### Finding the strain along [110] under uniaxial stress that gives LiPt7 (Fm-3m) a chosen volume per atom

At what strain along [110] under uniaxial stress does the volume per atom of LiPt7 (Fm-3m) come to 14.86 Å³, within 0.01 Å³? To answer this, we carried out r2SCAN calculations with GPAW 26.7.0. Runs could be performed only at -0.8, 0, +0.8 and +1.6 %.

The first run, at 0 %, gives 14.91 Å³.

Our value is too high. We know that stretching a crystal usually gives it more volume, so the next setting to try is −0.8 %, and it yields 14.87 Å³. The result falls within the tolerance, which completes the search after two runs.